At which pressure does the minimum direct gap of TaSbO5 (I4mm) come to 1.89 eV, within 0.01 eV? This is determined by calculations with PBE in VASP 6.6.1. Only 0, 1.5, 3 and 4.5 GPa are available as settings for the runs.

Starting at 0 GPa, the result is 1.82 eV. Setting 3 GPa was chosen next. The first run, at the end of the available range, had given a value below the target, which leaves only settings on one side. The run with 3 GPa gives 1.93 eV. Fitting a straight line to the last two results puts the target near 1.9 GPa. A run at 1.5 GPa, the nearest available setting, yields 1.88 eV. This is within tolerance of the target, and the search ends.